The target is a minimum direct gap of 2.9 eV, within 0.1 eV. There are 8 crystals of space group Fd-3m to choose from. Each is calculated in turn with PBEsol in GPAW. The table below shows the formation energy for each candidate. The values come from earlier calculations.

```
candidate  formation energy (eV/atom)
Sn2Bi2O7                      -1.5582
KBO2                          -2.1388
Lu2Si2O7                      -3.1749
KAlO2                         -2.4732
Nb2Cd2O7                      -2.1644
SnS2                          -0.4527
Ca2Ta2O7                      -3.0789
Ge3N4                         -0.1242
```

Earlier results for crystals of space group Fd-3m show a trend. Those with a higher formation energy mostly have a smaller minimum direct gap. We use this to guide the choice.

1. Ge3N4 is the first candidate. It gives 2.1 eV.
2. This is under the target. Next is Sn2Bi2O7, with a lower formation energy of -1.5582 eV/atom. The result is 2.9 eV.

This crystal meets the target. The search took two runs.